For Al2GaSb3 (P3m1), the pressure is sought at which the volume per atom equals 28.74 Å³ within 0.10 Å³. The search uses PET-OMat-S as implemented in UPET. The set of permitted settings is limited to 0, 1, 2, 3 and 4 GPa, and any run must use one of these.

The search begins at 0 GPa, where the value is 30.16 Å³. It is known that pressure lowers the volume per atom. With the present value too high, the search therefore moves to 2 GPa, which returns 29.03 Å³. The step helped but fell short, and so 3 GPa, beyond it, is tried next. It gives 28.53 Å³. No setting meets the tolerance. The target of 28.74 Å³ lies between the results for the neighbouring settings 2 GPa and 3 GPa, but neither is close enough. The nearer is 3 GPa, at 28.53 Å³. A straight line between the two results reaches the target at about 2.6 GPa.

The following table sets out all of the runs above, in the order in which they were performed.

| pressure (GPa) | volume per atom (Å³) |
|---|---|
| 0 | 30.16 |
| 2 | 29.03 |
| 3 | 28.53 |